We want to find, among 11 crystals that contain cadmium, one whose band gap is 0.41 eV to within 0.06 eV. Each candidate is calculated in turn with WC in GPAW 26.7.0. Before these calculations, all structures were relaxed with PBEsol. For guidance, the table below gives the known mean atomic mass of each candidate.

| candidate | structure | mean atomic mass (u) |
|---|---|---|
| MgCd2HgSe4 | Cm | 95.7 |
| CdAuPdPt | P2/m | 152.7 |
| ZnCd2HgTe4 | Cm | 125.1 |
| Cd2PI | P3m1 | 95.7 |
| MgCd2S3 | P3m1 | 57.6 |
| Zn4CdHgS6 | Pm | 63.9 |
| CdPbO3 | R32 | 73.5 |
| CaCdPb | P-62m | 119.9 |
| Cd4Te2SeS | Pmm2 | 102.0 |
| Zn2CdSe2S | I-4m2 | 72.2 |
| Mg4ZnCdO6 | Cm | 30.9 |

Since earlier results for crystals that contain cadmium show that those with a higher mean atomic mass mostly have a smaller band gap, we let the mean atomic mass guide which candidate comes next. The search begins with ZnCd2HgTe4, at 0.31 eV. Because the result is too low, we choose CaCdPb next, whose mean atomic mass of 119.9 u is lower. Its value is 0.00 eV. Contrary to the rule of thumb, CaCdPb takes us further from the target, which shows that the mean atomic mass alone does not decide the outcome. We carry on from here. Because the result is too low, we choose MgCd2HgSe4 next, whose mean atomic mass of 95.7 u is lower. Its value is 0.52 eV. A linear estimate based on the last two results points to a mean atomic mass of about 100.8 u. Among the candidates still open, Cd4Te2SeS (102.0 u) is nearest, giving 0.38 eV. This is the crystal we were looking for, so the search ends here, after four runs.